The task is to find, among 13 crystals of 5 elements, a crystal whose effective hole mass is 3.018 mₑ to within 0.100 mₑ. The effective hole mass is computed with r2SCAN in VASP, one crystal after another. Before the calculations, all structures were relaxed with a different method, PBEsol.

The table below lists the band gap for each candidate, taken from earlier calculations.

```
candidate,structure,band gap (eV)
Sc2AlGaInN5,Imm2,1.9
LaScTaNbO8,Cm,3.6
Zr2HfTiS4O4,C2,0.8
Al5In3Sb2As2P4,Cm,1.0
Ca2MgP2H4O10,P-1,6.4
ZrHf2Si4SnO16,P-4m2,4.0
LiZnPTe2Se2,C2,1.1
Li4Ti2SiGeO10,P-4m2,4.0
Ba2Sr2Mg2P3Cl3,Cm,0.3
BaSrTiSnO6,F-43m,3.5
AlIn3SbAsP2,Cm,0.3
Cs2SnPbI4Br2,Pmmm,0.7
Li2SeC2SN2,Pm,4.5
```

Among crystals of 5 elements, a larger band gap has so far mostly gone with a larger effective hole mass. This guides the choice of the next candidate.

For AlIn3SbAsP2, the first crystal we calculate, the effective hole mass is 0.157 mₑ. The result is below target, so Li2SeC2SN2, with a larger band gap of 4.5 eV, is next. It gives 1.323 mₑ. With the value too low, the next choice is Ca2MgP2H4O10, which has a larger band gap of 6.4 eV and gives 2.977 mₑ. That makes it the crystal we set out to find.